We are looking for a crystal among 9 crystals of space group P3m1 that contain sulfur whose band gap is 1.58 eV to within 0.05 eV. The band gap is calculated for one candidate after another, using WC in GPAW.

Before starting, it helps to look at the volume per atom of the candidates, which earlier calculations have already provided.

| candidate | volume per atom (Å³) |
|---|---|
| Hg6SeS5 | 26.25 |
| Pb3TeSeS | 28.93 |
| Zn3CdSe2S2 | 22.03 |
| CdZnS2 | 21.82 |
| Cd6SeS5 | 25.17 |
| Mg3HgSe2S2 | 25.10 |
| CdHg3S4 | 25.45 |
| CdHgSeS | 26.86 |
| CaBeSeS | 22.64 |

Our choice was guided by earlier results for crystals of space group P3m1 that contain sulfur, which show that those with a larger volume per atom mostly have a smaller band gap. The calculation for Mg3HgSe2S2, the first candidate, gives 1.11 eV. That lies below the target, so we move to CaBeSeS, which has a smaller volume per atom of 22.64 Å³. The calculation gives 1.59 eV. This crystal is therefore the one we set out to find, with 1.58 eV as the target, and no further candidates needed checking.